A crystal with a given effective electron mass among crystals that contain magnesium

The task is to find, among 11 crystals that contain magnesium, a crystal whose effective electron mass is 0.690 mₑ within 0.020 mₑ. Each candidate is calculated in turn with LDA, using VASP. The crystal structures had been relaxed with PBE before these calculations. The band gap of every candidate is already known from earlier calculations. The table lists these values.

| candidate | structure | band gap (eV) |
|---|---|---|
| MgZnF4 | P-42_1m | 4.412 |
| MgSc2PbO6 | P-6m2 | 0.894 |
| MgHfAl2O6 | R32 | 3.572 |
| Li2MgSi2O6 | R-3 | 3.385 |
| Mg4CBr4 | I4/mmm | 0.815 |
| MgWO4 | I4_1/amd | 4.403 |
| MgPbSeS | R3m | 1.623 |
| Mg2SiSnN4 | I-4 | 1.999 |
| Na4MgTe2Cl2 | I4/mmm | 0.582 |
| MgSiO3 | R3c | 4.902 |
| MgZnSe2 | P6_3mc | 1.334 |

The choice of candidate rests on a trend from earlier results for crystals that contain magnesium. Those with a larger band gap mostly show a larger effective electron mass.

We start with Li2MgSi2O6 and obtain 0.436 mₑ.

Below the target: the next choice is MgWO4, with a larger band gap of 4.403 eV, giving 1.742 mₑ.

From a straight line through the two latest results, the target lies at a band gap of roughly 3.583 eV. We take MgHfAl2O6, with 3.572 eV, and obtain 0.478 mₑ.

The search ends without a match. From the results so far and the rule that guided the search, the wanted crystal should have a band gap between 3.572 eV and 4.403 eV. None of the untried candidates falls in that range. The closest result is that of MgHfAl2O6, with 0.478 mₑ.